### The formation energy of crystals that contain iron and the search for a prescribed value

It is asked which of 12 crystals that contain iron has a formation energy of −0.455 eV/atom, within 0.020 eV/atom. The formation energy is calculated with PBEsol in the unnamed plane-wave code for one candidate at a time.

For all candidates the mean atomic mass is known in advance. The values are given in the following table.

| candidate | mean atomic mass (u) |
|---|---|
| Fe2CoNi2 (I4/mmm) | 58 |
| Fe2Ni4PdPt (Pmmm) | 81 |
| FeNi3Si8 (Cmmm) | 38 |
| RbFe2Bi2 (I4/mmm) | 123 |
| AlFe6AsN2 (I-42m) | 46 |
| Fe3Ni8Au (Pmmm) | 70 |
| Fe2IrSn (F-43m) | 106 |
| VFeRu2 (Heusler) | 77 |
| Mn5Fe5Si2B4 (Cm) | 41 |
| Mn2Fe3Ni4Pt3 (Pm) | 91 |
| Fe2TeSe3 (Pm) | 79 |
| Cr5Fe (Cmmm) | 53 |

Earlier results for crystals that contain iron show that those with a higher mean atomic mass mostly have a higher formation energy. This is used to guide the choice of candidates. The calculation is first performed for AlFe6AsN2, yielding a formation energy of −0.295 eV/atom. The value is too high. The next candidate is therefore FeNi3Si8, whose mean atomic mass is lower, at 38 u, and for which −0.501 eV/atom is obtained. A straight line through the last two results places the target at a mean atomic mass of about 40 u. Of the candidates left, Mn5Fe5Si2B4 comes nearest, with 41 u, and it gives −0.447 eV/atom. This crystal meets the target of −0.455 eV/atom within the tolerance and is thus the one that was sought. The search required three runs.